This search looks for the share of Zn replaced by Hg that brings the linear thermal expansion coefficient at 300 K of ZnSe (zinc blende) to 6.5 ×10⁻⁶/K within 0.2 ×10⁻⁶/K. All runs use PBEsol in VASP 6.6.1. Runs are possible only at the following settings: 0, 25, 50 and 75 %.

Starting at 50 %, the calculation gives 5.8 ×10⁻⁶/K.

Since the value is too low and a single run gives no direction, 75 % is tried next, with a result of 4.4 ×10⁻⁶/K.

That step went the wrong way, so the next run is at 25 %, on the other side. It gives 6.6 ×10⁻⁶/K.

Being within the tolerance, this result concludes the search.

By interpolation, the value would be exactly 6.5 ×10⁻⁶/K at about 28.1 %.